To find which of 13 crystals of space group R-3m reaches a transverse speed of sound of 1.72 km/s (within 0.10 km/s), candidates were run one by one with PET-OMat-S in UPET 0.3.1.

For each candidate, the mean nearest-neighbour distance is already known from earlier calculations:

```
candidate   mean nearest-neighbour distance (Å)
AuIrS2                                   2.3350
Ni3Pb2                                   2.6266
Li3PdRu3O8                               2.0824
LaMg2Co9                                 2.5148
LuNbC2                                   2.3017
Cr3AlCd2S8                               2.4418
TaNb3C4                                  2.2406
SmLuTe2                                  3.0505
ZrFe6Ge4                                 2.5014
Zr5C2N3                                  2.3106
Al2NiCu5                                 2.4963
Y2Sc2InN5                                2.3381
La2Ag17                                  2.8750
```

As earlier results for crystals of space group R-3m show, a larger mean nearest-neighbour distance usually means a lower transverse speed of sound. Candidates are chosen with this in mind.

A first calculation for TaNb3C4 returns 4.16 km/s.

Too high. Moving to a larger mean nearest-neighbour distance, the next candidate is La2Ag17 (2.8750 Å), which gives 1.47 km/s.

With the result too low, the search moves to Ni3Pb2, whose mean nearest-neighbour distance is 2.6266 Å, a smaller value. It yields 1.77 km/s.

That matches the target of 1.72 km/s, and the search ends after three runs.